In this exercise we ask at which pressure the lattice parameter a of YScGaN3 (Imm2) reaches 3.1637 Å, within 0.0020 Å. We answer the question with r2SCAN calculations in VASP. For this task, the runs have been set up at 0, 2.5, 5, 7.5 and 10 GPa and at no other settings.

At 5 GPa, where we start, the calculation gives 3.1852 Å. Since the value is too high and pressure usually shortens the lattice parameters, there is no need to test settings on the other side. The next run, at 10 GPa, produces 3.1632 Å. This meets the target of 3.1637 Å within the tolerance, and the search is complete.